Looking among crystals of four elements for a given transverse speed of sound

Target: a transverse speed of sound of 3.02 km/s (tolerance 0.05 km/s) among 11 crystals of four elements. I run LDA in GPAW on one candidate after another.

From earlier calculations I already have the mean nearest-neighbour distance of each candidate:

| candidate | structure | mean nearest-neighbour distance (Å) |
|---|---|---|
| ZnGaInSe4 | I-4 | 2.44 |
| Ba2ZrSnO6 | Fm-3m | 2.22 |
| Al2CuAgS4 | I-4 | 2.28 |
| TiTaRuW | F-43m | 2.68 |
| AlInCu2O4 | C2/m | 1.87 |
| Al2GaAs2P | I-4m2 | 2.40 |
| LuYV2O8 | I-4m2 | 1.78 |
| Y2Ni2SiTe | R3m | 2.56 |
| Li4Zn4PN3 | P-43m | 2.15 |
| CaScGeH | P-6m2 | 2.34 |
| TaNbRuW | F-43m | 2.72 |

For crystals of four elements, earlier results suggest that the transverse speed of sound is mostly lower where the mean nearest-neighbour distance is larger. I pick candidates on that basis.

1. I begin with Y2Ni2SiTe and get 2.86 km/s.
2. Too low, so next a crystal with a smaller mean nearest-neighbour distance: ZnGaInSe4, at 2.44 Å. It gives 2.07 km/s.
3. For ZnGaInSe4 the value went the wrong way despite its mean nearest-neighbour distance, so the rule of thumb does not hold every time. The search continues. Since the value is too low, I pick AlInCu2O4, whose mean nearest-neighbour distance is smaller at 1.87 Å. Result: 3.05 km/s.

This is the crystal I was looking for, and the search ends after three runs.